# Finding a target mean nearest-neighbour distance among crystals of space group P2_13 that contain selenium

The task is to find, among 9 crystals of space group P2_13 that contain selenium, a crystal whose mean nearest-neighbour distance is 2.6915 Å within 0.0080 Å. I run MACE-MPA-0 in MACE 0.3.16 for one candidate after another. The mean atomic mass of each candidate is already known and listed below.

| candidate | mean atomic mass (u) |
|---|---|
| NiSnSe | 85.5 |
| PdBiSe | 131.5 |
| PdTeSe | 104.3 |
| PdSnSe | 101.4 |
| PdSeS | 72.5 |
| IrSbSe | 131.0 |
| NiSbSe | 86.5 |
| PdSbSe | 102.4 |
| PdAsSe | 86.8 |

I choose the candidates using a trend from earlier results: among crystals of space group P2_13 that contain selenium, the mean nearest-neighbour distance is mostly larger where the mean atomic mass is higher.

For PdSnSe, the first candidate, I get a mean nearest-neighbour distance of 2.6401 Å.

I need a higher value, so I go to a crystal with a higher mean atomic mass. For PdTeSe, with 104.3 u, I get 2.6765 Å.

The result is below the target. I therefore choose IrSbSe, with a higher mean atomic mass of 131.0 u, and get 2.5881 Å.

The rule of thumb fails for IrSbSe, whose result moved away from the target. Clearly mean atomic mass does not decide everything. I continue. Since the value is too low, I move to PdBiSe, whose mean atomic mass is higher at 131.5 u. The result is 2.6915 Å.

With this result I have found the crystal I was looking for.